Target density of Cs2PdC2 (P-3m1) and the pressure that yields it

This section determines the pressure that gives Cs2PdC2 (P-3m1) a density of 4.54 g/cm³, within 0.02 g/cm³, from PBE calculations in Quantum ESPRESSO 7.5. The available settings are limited to 0, 0.5, 1 and 2 GPa.

Our starting point is 0 GPa, with a result of 4.34 g/cm³.

So far the result is too low. From physics, pressure raises the density. This points to 1 GPa, and the run gives 4.54 g/cm³. At 1 GPa, the value of 4.54 g/cm³ lies within the tolerance, so the search stops here after two runs.